Determination of the biaxial strain in the (110) plane at which BaTiO3 (cubic perovskite) attains a target density

Calculations with rigid-ion Morse in LAMMPS were used to establish the biaxial strain in the (110) plane at which BaTiO3 (cubic perovskite) attained a density of 6.030 g/cm³, with a tolerance of 0.030 g/cm³. The grid of settings comprised -3, -1.5, 0, +1.5 and +3 % only.

Starting at -3 %, we obtained 6.296 g/cm³. The value obtained so far was too high. Since stretching a crystal usually lowers its density, the next run used -1.5 %, which gave 6.168 g/cm³.

According to a linear estimate based on the last two runs, the target lay at about +0.1 %. The next run was therefore made at 0 %, giving 6.039 g/cm³. With this result inside the tolerance, the search ended.

Each calculation reported in this section appears in the table below, in the order in which it was run.

```json
[
  {"strain (%)": -3, "density (g/cm³)": 6.296},
  {"strain (%)": -1.5, "density (g/cm³)": 6.168},
  {"strain (%)": 0, "density (g/cm³)": 6.039}
]
```